Among 12 crystals that contain phosphorus, we look for a band gap of 1.40 eV within 0.07 eV, calculating one candidate after another with revPBE in GPAW 26.7.0. Structures used here come from earlier relaxations with PBE. The table below lists the mean atomic mass of each candidate, which is already known:

```
candidate              mean atomic mass (u)
B4P3N (P-43m)                         18.77
B2PN (P-4m2)                          16.65
Ga2PN (P3m1)                          46.11
Mo2P (I4_1/amd)                       74.29
AlB2AsP2 (P3m1)                       30.91
Ca4Cd4AsP3Cl4 (P-6m2)                 57.47
Al4As3P (Pmm2)                        45.46
K2NaGaP2 (Ibam)                       38.81
GaInAsP (R3m)                         72.61
Al5GaP6 (Cm)                          32.54
AlGa4P5 (Imm2)                        46.07
Zn3P2 (Ia-3)                          51.62
```

Candidates are chosen using a trend seen in earlier results for crystals that contain phosphorus. Those with a higher mean atomic mass mostly show a smaller band gap.

Starting with Mo2P, we obtain 0.00 eV.

Since the value is below the target, we turn to K2NaGaP2, with a lower mean atomic mass of 38.81 u. It returns 1.49 eV.

A linear estimate from the last two results gives a mean atomic mass of about 40.95 u. The closest remaining candidate is Al4As3P, at 45.46 u, which yields 1.42 eV.

This crystal falls within the tolerance and is therefore the match. The search took three runs.